The question for Hf4ZnAu (C2/m) is at which thickness of a film with (100) faces its mean nearest-neighbour distance reaches 2.86 Å, within 0.01 Å. I am answering it with PET-OMat-S calculations in UPET 0.3.1. For this question I am limited to the settings 5.7, 11.4, 17 and 22.7 Å, and I cannot place runs between them.

I started at 22.7 Å, which gives 2.91 Å. Since the first value, taken at one end of the available settings, was too high, the remaining candidates all lie on a single side. Next comes 11.4 Å, and it gives 2.89 Å. The last step went the right way but not far enough, so I moved on to 5.7 Å, which gives 2.86 Å. That result, 2.86 Å at 5.7 Å, is close enough to 2.86 Å, and the search ends here after three runs.